# Electron affinity among films that contain silicon

Search across 11 films that contain silicon. Target electron affinity: 3.06 eV ± 0.10 eV. Each candidate is run with HSE06@PBE in GPAW 26.7.0. Before this step, each structure was relaxed with r2SCAN.

Band gap of the candidates, from earlier calculations:

```
candidate	crystal structure	film	band gap (eV)
ZnSiN2(100)	Pna2_1	10.5 Å	3.4
Si3Sn(001)	Cmcm	8.0 Å, H-capped	1.8
Si4GeSn(010)	Imm2	6.0 Å, H-capped	1.6
MgSiN2(010)	Pna2_1	16.2 Å	4.4
Li2SiO3(110)	Cmc2_1	14.0 Å	5.8
Rb2SiF6(110)	Fm-3m	11.9 Å	8.7
ZnSiAsP(010)	Cc	3.9 Å	2.0
SiGe3(11-20)	R3m	9.9 Å, H-capped	1.6
MgSiO3(0001)	R-3	18.3 Å	5.4
Si2SnN4(010)	P2_1/m	7.6 Å	1.1
SiGeO4(001)	P2_1	21.1 Å	4.9
```

Guide for the selection: in earlier results for films that contain silicon, band gaps and electron affinities mostly move in opposite directions. Starting point Li2SiO3(110), result 1.19 eV. The result is below target, so ZnSiN2(100), with a smaller band gap of 3.4 eV, is next. It gives 3.04 eV. Target met. This crystal ends the search after two runs.